The minimum direct gap of GaP (wurtzite) as the strain along [11-20] under uniaxial stress is varied

At which strain along [11-20] under uniaxial stress does the minimum direct gap of GaP (wurtzite) come to 1.05 eV, within 0.01 eV? We answered this with PBEsol calculations in VASP. Only 0, +0.8, +1.6 and +2.4 % are available as settings for the runs.

Starting at 0 %, we obtain 1.30 eV.

An extreme setting was tried first. It gave a value that was too high, which left settings on one side only. The second run, with +1.6 %, gave 1.13 eV.

A straight line through the last two runs reaches the target at about +2.35 %. The nearest available setting is +2.4 %, which gives 1.05 eV.

The target was 1.05 eV, and this result is within the tolerance. The search ended after three runs.

The table below lists all runs in the order in which they were made.

```
strain (%),minimum direct gap (eV)
0,1.30
1.6,1.13
2.4,1.05
```